At what pressure does the mean nearest-neighbour distance of Ir (fcc) reach 2.6904 Å, to within 0.0040 Å? We answer this with calculations using r2SCAN in VASP 6.6.1. It should be borne in mind that the computations are limited to 0, 5, 10 and 20 GPa.

A first calculation at 0 GPa yields 2.7240 Å.

It is known that pressure usually brings the atoms closer together. With the present result too high, that points us towards 5 GPa, and the calculation there gives 2.7124 Å.

From a linear estimate, about 14.5 GPa should hit the target. The closest available setting is 10 GPa, and its result is 2.7016 Å.

A linear estimate from the last two runs puts the target at roughly 15.2 GPa. The nearest setting we can use is 20 GPa, and there the result is 2.6818 Å.

The neighbouring settings 10 GPa and 20 GPa give results on either side of the target of 2.6904 Å, and neither is within the tolerance. Of the two, 20 GPa comes closer, with 2.6818 Å. If the result varied linearly between them, the target would be reached at about 15.7 GPa.

The runs described above are listed in the table below, in the order in which they were carried out.

| pressure (GPa) | mean nearest-neighbour distance (Å) |
|---|---|
| 0 | 2.7240 |
| 5 | 2.7124 |
| 10 | 2.7016 |
| 20 | 2.6818 |